## A target volume per atom among crystals of space group Pmn2_1

Which of 10 crystals of space group Pmn2_1 has a volume per atom of 10.2 Å³, within 0.7 Å³? We calculate the volume per atom with PBEsol in VASP, one candidate after another.

The table below lists the known mean atomic mass of every candidate.

| candidate | mean atomic mass (u) |
|---|---|
| RuAsN | 63.3 |
| ScHO2 | 19.5 |
| ScInN2 | 46.9 |
| GaInSbAs | 95.3 |
| GaAgSe2 | 83.9 |
| ZnCdTe2 | 108.2 |
| Ru2SiGe | 75.7 |
| CoPtSi2 | 77.5 |
| CoNiSi2 | 43.4 |
| CoPdSi2 | 55.4 |

Earlier results establish a rule that holds for crystals of space group Pmn2_1: the mean atomic mass and the volume per atom mostly rise together. This rule steers the search.

1. The first candidate is GaAgSe2, and its volume per atom comes out as 24.6 Å³.
2. We continue with CoNiSi2, whose mean atomic mass is lower at 43.4 u, because the last result is too high. This yields 11.6 Å³.
3. To bring the result down, we take a crystal with a lower mean atomic mass, namely ScHO2 at 19.5 u. Its result is 9.3 Å³.

None of the untried candidates has a mean atomic mass between 19.5 u and 43.4 u, the range in which the results so far and the search rule place the wanted crystal. The search therefore ends after three runs without finding it. The closest value belongs to ScHO2, at 9.3 Å³.